We search 9 crystals that contain cadmium for one with an effective electron mass of 0.07 mₑ, give or take 0.01 mₑ, running PBE in CP2K for one candidate at a time. The structures come from an earlier relaxation with r2SCAN, a different method from the one used here.

Below, the table gives each candidate with its band gap from earlier calculations.

```
candidate     structure  band gap (eV)
Zn2Cd4Se3S3        P3m1          0.727
Cd4Te2SeS            Pm          0.565
CdSnO3             C2/m          0.766
Cd6Te4SeS            P3          0.398
Mg2Cd4Se3S3        P3m1          1.065
Mg3Zn2Cd3Se8         Pm          1.203
ZnCd2WN4             Pc          1.481
Cd4Pb2Se3S3        P3m1          1.218
Zn2CdSe2S            P1          1.136
```

Among crystals that contain cadmium, a larger band gap mostly goes with a larger effective electron mass, according to earlier results. The search uses this to pick candidates. Starting candidate CdSnO3. Result: 0.19 mₑ. The result lies above the target. Next is Cd4Te2SeS, whose band gap is smaller (0.565 eV), and it yields 0.07 mₑ. This crystal is the one the search looks for, so it stops here.